Sought is the biaxial strain in its plane at which PtSnS4 (single layer) has a mean nearest-neighbour distance of 2.4518 Å (within 0.0007 Å). Calculations with SevenNet-l3i5+D3(BJ) in SevenNet 0.13.0 are used for this. No settings other than 0, +1.2, +2.4 and +3.6 % are accessible for the runs.

At 0 %, a value of 2.4470 Å is found in the first run. It is known that stretching a crystal usually moves its atoms apart. With the current value too low, the search was therefore moved to +2.4 %, which gave 2.4565 Å.

The last two runs are joined by a straight line, which meets the target at about +1.2 %. The nearest setting, +1.2 %, gives 2.4518 Å. The target of 2.4518 Å is met at +1.2 %, with 2.4518 Å. Three runs were needed.

The runs described in this section are listed below in chronological order.

| strain (%) | mean nearest-neighbour distance (Å) |
|---|---|
| 0 | 2.4470 |
| 2.4 | 2.4565 |
| 1.2 | 2.4518 |